Finding the pressure that gives Nb4P3C (Pmmm) the change in volume per atom we want

The question was at which pressure the change in volume per atom of Nb4P3C (Pmmm) reaches -8.42 %, within 0.30 %. I answered it with PBEsol calculations in VASP. Only 5, 10, 15 and 20 GPa are available as settings for these runs.

I started at 5 GPa, which gave -2.45 %. After the first result came back too high at an end of the range, the search could only go one way. 15 GPa was next in line and returned -6.54 %.

The last two runs, joined by a straight line, point to roughly 19.6 GPa. I used 20 GPa, the closest available, and it gave -8.29 %. With that, the target of -8.42 % is met within the tolerance, and the search is done.